Calculations with PBEsol, run in VASP 6.6.1, are used to find the biaxial strain in the (001) plane at which LaYAl2O6 (I-42m) has a band gap of 3.755 eV to within 0.008 eV. No settings other than 0, +0.8, +1.6 and +2.4 % are available for calculation.

At +0.8 %, the first result is 3.676 eV. The value is too low. With only one run the direction is unknown, so a second run follows at 0 %, giving 3.605 eV.

By a linear estimate the target lies at about +1.69 %. The nearest setting is +1.6 %, and it returns 3.721 eV. From the last two runs, a linear estimate places the target at roughly +2.07 %. The run at +2.4 %, the nearest setting, yields 3.759 eV. That is close enough to 3.755 eV, and the search finishes here.